## Finding the biaxial strain in the (11-20) plane at which Ge3TeSeS (P3m1) reaches a target minimum direct gap

We sought the biaxial strain in the (11-20) plane at which the minimum direct gap of Ge3TeSeS (P3m1) reaches 0.54 eV, within 0.01 eV, using WC calculations in GPAW. Structural relaxation had been carried out beforehand with PBE. Only the settings -2.25, -1.5, -0.75 and 0 % are accessible in the present set of runs.

A first calculation at −2.25 % results in 0.46 eV. −1.5 % was tried next, because the first run, made at the end of the range of settings, gave a value that was too low and left candidates on one side only. It gave 0.50 eV. From a straight line through the two most recent points, the target lies at roughly −0.75 %. At −0.75 %, the closest setting available, we obtain 0.54 eV. The result agrees with the target of 0.54 eV within the tolerance, so the search stopped here.

A full record of the runs, kept in the order of execution, is given in the table below.

| strain (%) | minimum direct gap (eV) |
|---|---|
| −2.25 | 0.46 |
| −1.5 | 0.50 |
| −0.75 | 0.54 |